For CoNi3Si3Ge (Pm), the biaxial strain in the (001) plane is sought that gives a strain normal to the plane of −1.141 %, with a tolerance of 0.200 %. All runs use LDA in VASP 6.6.1. Only the settings -2.4, -1.2, +1.2 and +2.4 % are available for the calculations.

At +2.4 % the first result is −2.362 %. At this stage the result is too low, and a crystal that is stretched in a plane usually gets thinner across it. Setting +1.2 % is therefore run next. It gives −1.192 %. This meets the target of −1.141 % within the tolerance, and the search stops here.